Aim: among 13 crystals that contain cobalt, find one with a density of states near the Fermi level of 0.732 states/eV per atom, within 0.020 states/eV per atom. Candidates are calculated one by one with PBEsol in Quantum ESPRESSO 7.5. From earlier calculations, the candidates have the following mean nearest-neighbour distances:

| candidate | structure | mean nearest-neighbour distance (Å) |
|---|---|---|
| Co5Cu | P-62m | 2.4520 |
| Co6WMo | P4/mmm | 2.4998 |
| FeCo3 | Cmmm | 2.4656 |
| SrCaCo2O5 | Pmmm | 1.9828 |
| MnFeCo3Pt3 | R-3m | 2.6101 |
| FeCo7 | P4/mmm | 2.4476 |
| Ti3Co2Cu | P4/mmm | 2.5534 |
| Co3RuSi4 | R3 | 2.3055 |
| HfCoNiSi2 | I-4m2 | 2.3561 |
| FeCo2Ni | P2/m | 2.4610 |
| NbCoIrRu | Pmmm | 2.6585 |
| FeCo | WC type | 2.3850 |
| Co2Ni2Si3Ge | Pm | 2.2672 |

For crystals that contain cobalt, earlier results suggest that the density of states near the Fermi level is mostly higher where the mean nearest-neighbour distance is larger, so the choice follows the mean nearest-neighbour distance.

The search starts with Co6WMo, which gives 0.829 states/eV per atom. The result is too high. Next comes FeCo7, whose mean nearest-neighbour distance is smaller (2.4476 Å). It gives 1.052 states/eV per atom. The result for FeCo7 moved away from the target, against the rule of thumb, so mean nearest-neighbour distance is not all that counts. The search goes on. To come down, the next choice is Co2Ni2Si3Ge, whose mean nearest-neighbour distance of 2.2672 Å is smaller. It gives 0.337 states/eV per atom. Linear estimate: a mean nearest-neighbour distance of about 2.3669 Å. Nearest remaining candidate HfCoNiSi2 (2.3561 Å), result 0.740 states/eV per atom. That matches the target of 0.732 states/eV per atom, so this is the crystal sought, found after four runs.